For BeO (wurtzite), we look for the pressure that gives a basal-plane thermal expansion coefficient at 300 K of 3.87 ×10⁻⁶/K, to within 0.06 ×10⁻⁶/K. Each run is a PBEsol calculation in VASP. Only the settings 0, 3, 6 and 12 GPa are open to calculation, and no values in between can be tried.

Our first calculation is made at 12 GPa. It gives 3.36 ×10⁻⁶/K.

An extreme setting was used first, and it produced a value below what we want. The search can only go one way from there. The next run, with 6 GPa, gives 3.87 ×10⁻⁶/K.

That is close enough to the target of 3.87 ×10⁻⁶/K, so we stop.